# Search over strain along [001] under uniaxial stress for a given volume per atom of CdPd5As (P4/mmm)

Which strain along [001] under uniaxial stress brings the volume per atom of CdPd5As (P4/mmm) to 16.53 Å³, within 0.01 Å³? Calculations with MACE-MPA-0, done in MACE 0.3.16, settle this. Runs are possible only at -2.25, -1.5, -0.75 and 0 %.

The search starts at 0 %. The result is 16.60 Å³. The value so far is too high. Since stretching a crystal usually gives it more volume, the next setting is -1.5 %. It gives 16.55 Å³. A straight line through the last two runs reaches the target at about -2.10 %. The nearest available setting is -2.25 %. It gives 16.52 Å³. This matches 16.53 Å³ within the tolerance. The search stops after three runs.